## Searching crystals of space group R-3m for a wanted band gap

Here is how I searched 10 crystals of space group R-3m for a band gap of 0.294 eV, within 0.070 eV. The runs used PBEsol+SOC in GPAW, one candidate at a time. I didn't relax the structures with the method used here. They had been relaxed with r2SCAN beforehand. The table lists the mean atomic mass of each candidate. These values were known beforehand.

```json
[
  {"candidate": "TiSn3S8", "mean atomic mass (u)": 55},
  {"candidate": "HfZn3Ga3", "mean atomic mass (u)": 83},
  {"candidate": "Al", "mean atomic mass (u)": 27},
  {"candidate": "B", "mean atomic mass (u)": 11},
  {"candidate": "BaTiF6", "mean atomic mass (u)": 37},
  {"candidate": "KScS2", "mean atomic mass (u)": 37},
  {"candidate": "Ga", "mean atomic mass (u)": 70},
  {"candidate": "TaMo", "mean atomic mass (u)": 138},
  {"candidate": "ScInS2", "mean atomic mass (u)": 56},
  {"candidate": "NaScS2", "mean atomic mass (u)": 33}
]
```

Earlier results help here. For crystals of space group R-3m, those with a higher mean atomic mass mostly show a smaller band gap. So the mean atomic mass guides the search.

The first run was for KScS2. It gave a band gap of 1.647 eV. Too high. Next was Ga, with a higher mean atomic mass of 70 u. The result was 0.000 eV. From the last two results, a linear estimate suggests a mean atomic mass of about 64 u. So I ran ScInS2, whose mean atomic mass of 56 u is closest. That gave 0.312 eV. That matches 0.294 eV within the tolerance. This is the one. It took three runs.